The aim was to find which of 10 crystals that contain rubidium has a mean nearest-neighbour distance of 2.52 Å to within 0.02 Å. Candidates were calculated one after another with VASP 6.6.1 at the r2SCAN level.

The following table gives the known mean atomic mass for each candidate.

| candidate | mean atomic mass (u) |
|---|---|
| Rb3NaH4 (Fmm2) | 35.4 |
| Rb2VF6 (Fm-3m) | 37.3 |
| CsRbPdBrCl5 (Imm2) | 64.7 |
| Rb2Sr8Si3S5 (Fmm2) | 62.0 |
| RbKInCuCl6 (R-3m) | 51.6 |
| RbIn6Ni4 (P-6m2) | 91.7 |
| CsRbCu2S4 (C2/m) | 59.2 |
| Rb2LuTlCl6 (P4/mmm) | 76.3 |
| CsRbSiI5Br (Imm2) | 106.8 |
| Rb2Co3S4 (Fmmm) | 52.9 |

Earlier results for crystals that contain rubidium show that those with a higher mean atomic mass mostly have a larger mean nearest-neighbour distance. This trend was used to guide the choice of candidates.

1. For Rb2VF6, the first candidate, the mean nearest-neighbour distance was calculated as 2.11 Å.
2. As the value was too low, Rb2LuTlCl6 was taken next because of its higher mean atomic mass of 76.3 u. A value of 2.84 Å was obtained.
3. According to a linear estimate, the target corresponded to a mean atomic mass of about 59.2 u. The next candidate was CsRbCu2S4 (59.2 u), which gave 2.51 Å.

Since this result lies within the tolerance, the search was concluded with this crystal.